Task: find the thickness of a film with (100) faces that gave SiO2 (rutile) an ionisation energy of 10.001 eV, to within 0.010 eV. The calculations were done with HSE06@PBE in GPAW. All crystal structures had been relaxed beforehand with PBEsol. Calculations were limited to the settings 4.2, 6.3, 8.4 and 10.5 Å.

The search started with a run at 6.3 Å, which gave 10.083 eV. The value was too high. Since one run could not tell us the direction, we tried 10.5 Å next and obtained 10.006 eV. This was within the tolerance of the target, and the search ended after two runs.